A crystal with a formation energy of -0.7969 eV/atom within 0.0800 eV/atom is sought among 15 crystals that contain molybdenum. The calculations, performed one candidate at a time, employ PBEsol in VASP.

For each candidate, the mean nearest-neighbour distance has been determined in earlier calculations. These values are collected below.

```
candidate,mean nearest-neighbour distance (Å)
Mo3Ge5Sn2 (I-4m2),2.51
Al3W2MoO12 (C2/m),1.90
NbMoSiC (P3m1),2.29
TaNbMo2As8 (Cm),2.57
Zr3Ta3Mo2Si4 (Amm2),2.61
CrMo5N6 (C2/m),2.11
TiMoB4 (Pmmm),1.95
NbAl3Mo4 (P4/mmm),2.63
FeMoAsP (P3m1),2.32
AgMoO3 (cubic perovskite),2.10
Co3MoGe4 (R3),2.38
WMoO6 (P4/mmm),1.90
W5Mo (Cmmm),2.73
V2NiMoSi2 (R3m),2.42
VMoN (I4_1md),2.01
```

Within crystals that contain molybdenum, a larger mean nearest-neighbour distance has mostly been found together with a higher formation energy in previous results, and this observation informs which candidate is examined next. The first candidate is Mo3Ge5Sn2, with a calculated formation energy of 0.5444 eV/atom. With the result too high, VMoN is selected for its smaller mean nearest-neighbour distance (2.01 Å). Its calculated value is -0.7497 eV/atom. This identifies the crystal sought, and no further candidates need to be examined.